### Tuning the transverse strain of ScAlGaInO6 (R3) by strain along [0001] under uniaxial stress

At which strain along [0001] under uniaxial stress does the transverse strain of ScAlGaInO6 (R3) come to 0.16 %, within 0.04 %? We answer this with SevenNet-0+D3(BJ) calculations in SevenNet. Runs are available at -1.5, -0.75, +0.75 and +1.5 % and at no other setting.

A first calculation at +1.5 % gives -0.38 %. The value so far is too low. Since a crystal that is stretched in one direction usually shrinks across it, the search moves to -0.75 %, which gives 0.18 %. With this the search reaches 0.16 % within the tolerance and stops. Interpolating between the runs, we expect exactly 0.16 % at about -0.670 %.